### Matching a wanted mean nearest-neighbour distance within crystals of space group P6/mmm

Candidates come from a set of 12 crystals of space group P6/mmm, and PBE calculations in VASP 6.6.1 give the mean nearest-neighbour distance of each in turn until one reaches 2.042 Å, within 0.030 Å.

The following table gives the mean atomic mass of the candidates, known before the search.

```
candidate	mean atomic mass (u)
LaCu2	88.7
YRu3B2	69.0
TiFe6Ge6	63.0
LaH2Cl	44.1
Cd	112.4
ScB2	22.2
LaZn3C2	59.8
LaHg2	180.0
Nb	92.9
HfCo6Ge6	74.5
FeSb	88.8
ZrP2	51.1
```

The choice follows a trend in earlier results for crystals of space group P6/mmm: where the mean atomic mass is higher, the mean nearest-neighbour distance is mostly larger as well.

1. A calculation on LaH2Cl opens the search and returns 2.503 Å.
2. Since the value is too high, the next choice is ScB2, with a lower mean atomic mass of 22.2 u. The calculation returns 2.054 Å.

This crystal matches the target of 2.042 Å, so no further candidate is needed.